## Share of Ga replaced by Al as a handle on the Young's modulus of Ga4C (R-3m)

In this exercise, the share of Ga replaced by Al is varied until the Young's modulus of Ga4C (R-3m) lies within 0.70 GPa of 30.27 GPa. The Young's modulus is calculated with SevenNet-l3i5 in SevenNet 0.13.0. For this exercise, the available settings are limited to 0, 33.3, 41.7 and 83.3 %.

The first run, at 41.7 %, gives 41.26 GPa. Next, to find out which way to move from a value that is too high, we run at 33.3 %: 40.67 GPa. Continuing in the same direction, a run at 0 % yields 29.96 GPa. The target of 30.27 GPa is now met within the tolerance, and the search is complete.